Here's the question. At what share of Sb replaced by As does the volume per atom of GaAlSb2 (P-4m2) reach 22.7 Å³, within 0.3 Å³? We answer it with PET-OMAD-S calculations in UPET. Runs are possible at 0, 25, 50, 75 and 100 %. That's the full list.

Start with 0 %. It comes out at 28.8 Å³. Too high at the extreme setting. So we can drop that end and look only the other way. 50 % is next. The result is 25.6 Å³. A linear estimate from the last two runs says about 95 %. Closest available is 100 %. It gives 22.8 Å³. That is within the tolerance. We stop here.